# Which of the crystals that contain silicon has the formation energy we want

Here we have 8 crystals that contain silicon, and we want the one whose formation energy is -0.5825 eV/atom, give or take 0.0300 eV/atom. The formation energy of each candidate gets calculated with PBEsol in VASP 6.6.1, one after the other. So we start from what earlier calculations give for the volume per atom of each candidate:

\begin{tabular}{lrr}
\hline
candidate & structure & volume per atom (Å³) \\
\hline
Si3Sn2Pb3 & R3m & 27.641 \\
Ti2Mo2Si3Ge & Pm & 14.818 \\
SiGeSn6 & P-4m2 & 31.190 \\
Si2Ge5Sn5 & Cm & 27.070 \\
Ni2Si & I4/mmm & 12.090 \\
Pt4Si3Ge & Cmc2\_1 & 15.227 \\
HfNbSi2O8 & I-4 & 9.462 \\
SiSn5N8 & Pm & 15.160 \\
\hline
\end{tabular}

Going by earlier results for crystals that contain silicon, those whose volume per atom is larger mostly have a formation energy that is higher. That steers the next pick.

The search opens with HfNbSi2O8, with a formation energy of -2.9272 eV/atom. This undershoots. The search turns to Si2Ge5Sn5, whose volume per atom is larger at 27.070 Å³. The result is 0.0738 eV/atom. The value is too high. A crystal with a smaller volume per atom is taken next, Pt4Si3Ge (15.227 Å³), and gives -0.6781 eV/atom. Between 15.227 Å³ and 27.070 Å³: that's the volume per atom the wanted crystal should have, judging by the results and the rule we followed. Unfortunately, none of the untried candidates has a volume per atom in that interval, so there's nothing left to pick. Of the three runs we made, the one that got nearest was for Pt4Si3Ge, at -0.6781 eV/atom.